This search uses LDA in VASP 6.6.1 to find the biaxial strain in the (0001) plane at which LiBSe2 (P3m1) reaches a maximum zone-centre phonon frequency without LO shift of 765.8 cm⁻¹ within 2.0 cm⁻¹. Runs were not possible at arbitrary settings. We could use -1.5, 0, +1.5 and +3 % and no others.

We begin at -1.5 % and obtain 801.3 cm⁻¹. With the starting setting at one extreme and its result too high, the remaining options all lay in one direction. Following that direction, 0 % was run next and gave 798.2 cm⁻¹.

Since the last step helped but did not reach the target, we take +1.5 %, further along, and get 781.0 cm⁻¹. A linear estimate from the last two runs puts the target at roughly +2.8 %. The nearest setting available is +3 %, and the run there yields 766.0 cm⁻¹. That is close enough to the target of 765.8 cm⁻¹, and no further runs were needed. In total the search took four runs.